For 11 crystals that contain indium, a formation energy of -0.86 eV/atom is sought, within 0.10 eV/atom. One candidate at a time is calculated, using PBE in the unnamed code. Earlier calculations give the following values of volume per atom for the candidates.

| candidate | volume per atom (Å³) |
|---|---|
| ScInSi2O7 (C2) | 12.11 |
| Sc2GaInN4 (P3m1) | 14.22 |
| AlIn3Sb2P2 (Amm2) | 29.58 |
| InCuO (Pma2) | 18.13 |
| InNiCuAg (P4/mmm) | 15.40 |
| In6SbAs3P2 (Cm) | 29.55 |
| K2In2IBr2Cl (P4mm) | 35.88 |
| InAgO (C2/m) | 20.47 |
| YInSiGeO7 (P1) | 13.36 |
| GaIn2BSb4 (Pm) | 29.84 |
| GaIn4Sb5 (R3m) | 35.23 |

It has been found for crystals that contain indium that, where the volume per atom is larger, the formation energy is mostly higher as well. This guides the search.

1. The search begins with InCuO. It gives -0.47 eV/atom.
2. Too high a value is found. Next comes Sc2GaInN4, whose volume per atom is smaller, at 14.22 Å³. The result is -0.85 eV/atom.

This crystal meets the requirement. The search is finished after two runs.